### Selection by mean nearest-neighbour distance within a set of crystals of space group P6_222

Among 12 crystals of space group P6_222, the crystal with a mean nearest-neighbour distance of 2.67 Å, within 0.05 Å, was searched for by calculating candidates individually with PET-OMat-S in UPET. The following table gives the known mean atomic mass of each candidate.

```
candidate  mean atomic mass (u)
CrSn2                     96.47
WSi2                      80.00
SnO2                      50.24
TaVSi4                    57.37
SiO2                      20.03
Mg2Pt                     81.23
TiGe2                     64.38
GeO2                      34.88
TaSi2                     79.04
NdPO4                     39.87
CO2                       14.67
YPO4                      30.65
```

Earlier data for crystals of space group P6_222 suggest that the mean atomic mass and the mean nearest-neighbour distance vary together: where the mean atomic mass is higher, the mean nearest-neighbour distance is mostly larger as well. The choice of candidates followed this pattern.

The initial candidate was TaVSi4, whose mean nearest-neighbour distance came out at 2.55 Å. The result lies below the target. The next candidate, TiGe2, has a higher mean atomic mass (64.38 u) and gave 2.67 Å. As the value lies within the tolerance, this is the crystal sought, found after two runs.